## Setting the phonon-limited electron mobility at 300 K of ZnO (zinc blende) by varying the pressure

Our question concerns ZnO (zinc blende): which pressure yields a phonon-limited electron mobility at 300 K of 224 cm²/(V s) within 6 cm²/(V s)? We proceed by running PBEsol calculations in Quantum ESPRESSO 7.5. The mobility also draws on other calculations: HSE06 bands from VASP, and GGA electron–phonon couplings from Quantum ESPRESSO. Since calculations could be done at 0, 5, 10 and 15 GPa only, the question must be answered among these values.

Starting at 0 GPa, we find 314 cm²/(V s). Too high at the outermost setting: the remaining candidates all lie on one side. Moving to 10 GPa, we obtain 222 cm²/(V s).

That is close enough to 224 cm²/(V s), and the search stops after two runs. Interpolation between the calculated points puts the setting for exactly 224 cm²/(V s) at about 9.78 GPa.